The question: at which share of S replaced by Se does the maximum zone-centre vibration frequency of Na2S3 (Cmc2_1) reach 337.9 cm⁻¹, within 9.0 cm⁻¹? We answer it with PET-OMat-S+D3(BJ) calculations in UPET 0.3.1. Runs are possible only at 16.7, 66.7, 83.3 and 100 %.

At 83.3 %, the first run gives 313.4 cm⁻¹. That is below the target. A single run cannot tell the direction, so we also try 66.7 %. It gives 334.8 cm⁻¹. Close enough. The search stops after two runs.